## Tuning the density of states near the Fermi level of TaNb5N6 (P-62m) by varying the share of Nb replaced by V

Here it is shown how the share of Nb replaced by V can be found at which the density of states near the Fermi level of TaNb5N6 (P-62m) equals 0.233 states/eV per atom to within 0.010 states/eV per atom. Each run is a calculation with r2SCAN+rVV10 in VASP 6.6.1. A different method, r2SCAN, had been used to relax the crystal structures before these calculations were made. Runs are restricted to a fixed set of settings, namely 0, 20, 60, 80 and 100 %.

At 100 %, the first run gives 0.306 states/eV per atom. A value that is too high was found at the first setting, which lies at the edge of the available range. All remaining candidates are on one side of it. 80 % is therefore chosen, and the result is 0.284 states/eV per atom.

If a straight line is drawn through the last two results, the target is reached at about 34 %. The run is made at the nearest available setting, 20 %, and gives 0.204 states/eV per atom. A straight line through the last two runs reaches the target at about 42 %. The nearest setting available is 60 %, where 0.257 states/eV per atom is obtained. Settings 20 % and 60 % are neighbours, and their results enclose the target, 0.233 states/eV per atom. Neither of them is close enough, so the search ends without a match. The best result, 0.257 states/eV per atom, is given by 60 %. By linear interpolation, the target would be reached at about 42 %.